# Strain along [001] under uniaxial stress needed for a chosen uniaxial stress in HfTi2Nb3N6 (C2/m)

At which strain along [001] under uniaxial stress does the uniaxial stress of HfTi2Nb3N6 (C2/m) reach 7.603 GPa, within 0.700 GPa? We answer this with PBEsol calculations in the unnamed plane-wave code. The available settings are -2, -1, +1 and +2 %. No other settings can be run.

A first calculation at −2 % returns −7.736 GPa. So far the result is too low. We know that more stretching needs more tensile stress. This points to +1 %, which gives 3.671 GPa. A linear estimate from the last two runs points to about +2.0 %. We run the nearest setting, +2 %, and get 7.259 GPa. That is close enough to 7.603 GPa. The search stops after three runs.